## Tuning of Ba2TiTaO6 (Fm-3m) toward a target density by means of the pressure

The aim is to identify the pressure for which the density of Ba2TiTaO6 (Fm-3m) equals 7.67 g/cm³ to within 0.01 g/cm³. This is addressed by calculations with UPET at the PET-OMAD-S level. Runs can be carried out at 0, 1.5, 3 and 4.5 GPa and at no other settings.

At 3 GPa, a value of 7.73 g/cm³ is obtained.

It is known that pressure raises the density. With the value so far too high, 0 GPa was therefore calculated next, giving 7.60 g/cm³.

The last two runs define a straight line that meets the target near 1.6 GPa. The closest setting that can be used is 1.5 GPa, which gives 7.67 g/cm³.

The target value, 7.67 g/cm³, is thus reached within the tolerance, and the search was stopped.